Calculations with PBE in VASP 6.6.1 were used to locate the strain along [11-20] under uniaxial stress at which the minimum direct gap of Y3Sc2AlN6 (P3m1) came to 0.96 eV, within 0.01 eV. Only the settings -2.4, -1.2, 0, +1.2 and +2.4 % were available for the calculations.

The starting point was +1.2 %, with a result of 0.99 eV. With the value above the target and only one run available, the direction was unknown. A second run at -1.2 % gave 0.92 eV.

A straight line through the last two runs reached the target at about +0.2 %. The nearest available setting, 0 %, gave 0.98 eV. The results for -1.2 % and 0 %, adjacent among the available settings, enclosed the target of 0.96 eV, but both missed the tolerance. With 0.98 eV, 0 % was the closer of the two. A linear estimate between them located the target near -0.4 %.